This section determines, by calculation with PBEsol in GPAW, the pressure that gives Si3Ge3Sn2 (P3m1) a minimum optical phonon frequency of 32.71 cm⁻¹ to within 0.60 cm⁻¹. At settings other than 0, 2, 4 and 8 GPa, no runs could be done.

The search begins at 0 GPa, where the result is 37.26 cm⁻¹.

The first run was made at one end of the available range of settings, and its value was too high. Only settings on one side therefore remain, and the next run, at 2 GPa, gives 34.71 cm⁻¹.

A straight line through the last two runs reaches the target at about 3.6 GPa. The nearest available setting is 4 GPa, which gives 31.48 cm⁻¹.

The settings 2 GPa and 4 GPa are adjacent, and the target of 32.71 cm⁻¹ lies between their results, but neither result falls within the tolerance. The closer of the two is 4 GPa, with 31.48 cm⁻¹. Linear interpolation between them reaches the target at about 3.2 GPa.